Target: a minimum direct gap of 1.42 eV for WMoSe4 (P-6m2), within 0.02 eV. Variable: biaxial strain in the (0001) plane. Method: GLLB-SC in GPAW 26.7.0. Before these calculations, all structures had been relaxed with rev-vdW-DF2. The available settings are limited to -0.8, 0, +0.8 and +1.6 %.

The first run, at 0 %, gives 1.64 eV. The value is too high, and one run does not show the direction. A second run at +1.6 % gives 1.41 eV. The run at +1.6 % meets the target of 1.42 eV with 1.41 eV, after two runs.